### Films with (010) faces that contain antimony and the search for a wanted ionisation energy

Among 8 films with (010) faces that contain antimony, we seek an ionisation energy of 3.9 eV, allowing a deviation of 0.1 eV. Calculations with r2SCAN in VASP proceed one candidate at a time.

The table below lists the mean nearest-neighbour distance for every candidate, taken from earlier calculations.

| candidate | crystal structure | film | mean nearest-neighbour distance (Å) |
|---|---|---|---|
| AlIn2SbP2(010) | Imm2 | 10.7 Å | 2.52 |
| AlIn2Sb3(010) | Imm2 | 6.8 Å | 2.75 |
| Al5GaSb6(010) | Cm | 6.6 Å | 2.67 |
| AlInBSb3(010) | Cm | 4.2 Å | 2.39 |
| CdSb(010) | Pbca | 4.1 Å | 2.78 |
| GaIn2Sb3(010) | Imm2 | 20.3 Å | 2.73 |
| B3SbAs2(010) | Imm2 | 10.5 Å | 2.10 |
| KSb2(010) | C2/m | 8.4 Å | 3.05 |

The choice of the next candidate follows a trend seen in earlier results for films with (010) faces that contain antimony: a larger mean nearest-neighbour distance mostly comes with a lower ionisation energy.

A first calculation, for AlIn2SbP2(010), returns 4.8 eV.

The value lies above the target. We therefore choose KSb2(010), with a larger mean nearest-neighbour distance of 3.05 Å, and obtain 4.0 eV.

Here the result agrees with the target of 3.9 eV, which identifies this crystal as the one sought.